Finding the right maximum zone-centre phonon frequency without LO shift among crystals of space group C2/m

Task: among 16 crystals of space group C2/m, find one with a maximum zone-centre phonon frequency without LO shift of 254.69 cm⁻¹ to within 20.00 cm⁻¹. Candidates are calculated one after another with PET-MAD-S 1.6 in UPET.

The table below gives the mean nearest-neighbour distance of each candidate, taken from earlier calculations.

```
candidate	mean nearest-neighbour distance (Å)
Cs2SiS4	2.5025
Ti2MoSnS8	2.4388
NaZnGa8	2.5921
Ge3SnTe4	2.9707
Ba2GeSnF12	1.9990
Sr4AlSbO8	2.1019
ZrTi5N6	2.1008
Cd2P2O7	1.6585
Ta2Nb2Mo2C3	2.1525
Hf2Ti6CN3	2.1202
In3Cu2	2.7009
TaAl6W	2.6894
YSc4N5	2.2205
BaSrGa8	2.7498
Hf4TiC5	2.2677
SrW2O6	1.9698
```

Earlier work on crystals of space group C2/m suggests a rule of thumb: where the mean nearest-neighbour distance is larger, the maximum zone-centre phonon frequency without LO shift is mostly lower. We follow it here.

Run 1 is Hf4TiC5, and the maximum zone-centre phonon frequency without LO shift comes out as 659.47 cm⁻¹. The last result is above the target, so the search moves to a larger mean nearest-neighbour distance. BaSrGa8, with 2.7498 Å, gives 218.90 cm⁻¹. A straight line through the last two results puts the target at a mean nearest-neighbour distance of about 2.7106 Å. Of those left, In3Cu2 (2.7009 Å) is closest, and it gives 188.91 cm⁻¹. Not what the rule of thumb predicted: In3Cu2 is further off. Mean nearest-neighbour distance isn't everything here. On to the next. Since the value is too low, a smaller mean nearest-neighbour distance is needed. NaZnGa8 has 2.5921 Å and gives 245.89 cm⁻¹. So this crystal is the one the search was after. Done after four runs.